Candidates from crystals that contain fluorine for a required band gap

Candidates: 11 crystals that contain fluorine. Wanted: a band gap of 5.72 eV, allowing 0.20 eV. Each is calculated in turn with r2SCAN in the unnamed plane-wave code.

From previous calculations, the volume per atom of each candidate is as follows.

| candidate | structure | volume per atom (Å³) |
|---|---|---|
| KZnF3 | P4/mmm | 13.3 |
| NaF | zinc blende | 16.2 |
| Ca2F | P6/mmm | 34.1 |
| BaCa3F8 | Cmmm | 14.9 |
| KF | zinc blende | 25.3 |
| CaH2F4 | Fddd | 10.5 |
| LiF | CsCl type | 8.0 |
| ZnF2 | anatase | 12.8 |
| KF | P6_3/mmc | 23.0 |
| Rb3AsF6 | Fm-3m | 20.2 |
| LiF | zinc blende | 9.9 |

Within crystals that contain fluorine, earlier results suggest that a larger volume per atom mostly means a smaller band gap. Candidates picked with that in mind.

Run 1: KF (P6_3/mmc), with a band gap of 5.96 eV.

Too high, so next a crystal with a larger volume per atom: KF (zinc blende) (volume per atom 25.3 Å³), which gives 5.75 eV.

Match found: this is the crystal that was looked for. Search closed.